The task is to find, among 9 crystals of space group P3m1, a crystal with a minimum optical phonon frequency of 57.5 cm⁻¹ to within 3.0 cm⁻¹. Each candidate is calculated in turn with PBE in CP2K 2026.2.

Earlier calculations provide the bulk modulus for every candidate, as summarised below.

```
candidate  bulk modulus (GPa)
Si4GeC                  97.15
GaAlN2                 181.54
In2PN                   76.07
AlGaPN                 108.73
GaBP2                  103.18
ScInN2                 129.66
Cd3TeSeS                43.38
Al2SbAs                 55.85
CuAuSnBi                73.25
```

Among crystals of space group P3m1, a higher bulk modulus has mostly gone with a higher minimum optical phonon frequency in earlier results, which helped direct the search.

The first candidate is GaBP2, whose minimum optical phonon frequency comes out as 143.8 cm⁻¹.

The result is above the target, so Cd3TeSeS, with a lower bulk modulus of 43.38 GPa, is calculated next and gives 28.3 cm⁻¹.

The straight line through the last two points reaches the target at a bulk modulus near 58.50 GPa, and Al2SbAs, whose bulk modulus of 55.85 GPa is closest among those left, yields 58.1 cm⁻¹.

This crystal therefore meets the target of 57.5 cm⁻¹, which completes the search after three runs.